Goal: a mean nearest-neighbour distance of 2.136 Å for ZrTi4Nb3N8 (R3m), within 0.001 Å, by choice of strain along [0001] under uniaxial stress. The runs are done with PET-OMAD-S in UPET. The calculations can be set up for the following settings and no others: 0, +1, +2 and +3 %.

The first run, at +3 %, gives 2.144 Å.

The value so far is too high. Since stretching a crystal usually moves its atoms apart, the next run uses +1 %. It gives 2.140 Å.

The step helped but was too small. At 0 % the result is 2.136 Å.

This meets the target of 2.136 Å within the tolerance, and the search stops.